This entry searches for the biaxial strain in the (001) plane at which Sr2TiO4 (I4/mmm) has a density of 4.970 g/cm³, within 0.005 g/cm³. All runs use PBEsol in VASP 6.6.1. Runs are available only at 0, +0.5, +1 and +1.5 %.

Starting at 0 % gives 5.069 g/cm³. Current value: too high. It is known that stretching a crystal usually lowers its density. That points to +0.5 %, which gives 5.035 g/cm³. The last two runs, joined by a straight line, point to about +1.46 %. The closest available setting is +1.5 %, which gives 4.968 g/cm³. 4.968 g/cm³ at +1.5 % is close enough to 4.970 g/cm³. The search ends after three runs.